Here the search is over 9 crystals of four elements for a formation energy of -2.46 eV/atom, allowing 0.09 eV/atom. The calculations are done one at a time with SevenNet-0 in SevenNet 0.13.0.

The mean atomic mass is already known for every candidate, as listed below.

| candidate | mean atomic mass (u) |
|---|---|
| BaTi2PbO6 (Amm2) | 53.63 |
| RuSnPb2O6 (P4/mmm) | 73.02 |
| Ca2LuRuO6 (C2/m) | 45.22 |
| TiTaCN (P-6m2) | 63.71 |
| ZrHfSn2O6 (R3m) | 60.31 |
| Hf2SiGeO8 (P2/m) | 48.81 |
| Hf3Fe3GePb2 (P-6) | 132.23 |
| Rb4Ni3Pd3S8 (C2) | 60.76 |
| CoPd2PtSi4 (Pm) | 72.40 |

Earlier results show that, for crystals of four elements, those with a higher mean atomic mass mostly have a higher formation energy. The choice of candidates follows this.

Starting with TiTaCN, the calculated formation energy is -0.84 eV/atom. That is too high, so the next candidate should have a lower mean atomic mass: Ca2LuRuO6, with 45.22 u. It gives -2.50 eV/atom. So this is the one, and the search ends after two runs.